Calculations with WC in FLEUR MaX-R8.1 are made one candidate at a time to find which of 11 crystals of space group P3m1 has a band gap of 3.00 eV, within 0.09 eV. All structures were relaxed with PBEsol before these calculations.

For every candidate, the mean atomic mass is known in advance, as listed here.

| candidate | mean atomic mass (u) |
|---|---|
| ZrHfN2 | 74.4 |
| NaLiS2 | 23.5 |
| Ga2SbP | 73.0 |
| AlGaInN3 | 42.3 |
| ZnBeSe2 | 58.1 |
| Be5CdSe6 | 52.6 |
| ZnCdTeSe | 96.1 |
| Al2BP3 | 26.3 |
| Mg4TeS3 | 40.1 |
| ScAl3N4 | 22.7 |
| AlCoCu | 49.8 |

Earlier results for crystals of space group P3m1 show that a higher mean atomic mass mostly comes with a smaller band gap. This trend guides the choice of candidates. The calculation for Ga2SbP, chosen first, gives a band gap of 0.00 eV. With the result too low, the search turns to a lower mean atomic mass. ScAl3N4, with 22.7 u, gives 2.99 eV. This lies inside the tolerance, which identifies this crystal as the one sought.